For Al2B2AsN3 (Pmm2), the task is to tune the pressure until the minimum direct gap is 0.57 eV, within 0.04 eV. Each setting is calculated with rVV10 in the unnamed code. Only the settings 0, 2, 4, 6 and 8 GPa are available for runs.

At 0 GPa, the starting point, the result is 1.24 eV.

The first run already used the setting at the end of the range, and its value came out too high. Only settings on one side remain, so the next run used 4 GPa, which gave 0.69 eV.

The direction was right, but the step was too short. At 6 GPa, further along, the result is 0.47 eV.

No available setting meets the tolerance. The neighbours 4 GPa and 6 GPa bracket the target of 0.57 eV, yet both miss it. Of the two, 6 GPa comes closest with 0.47 eV, and interpolating linearly between them puts the target near 5.1 GPa.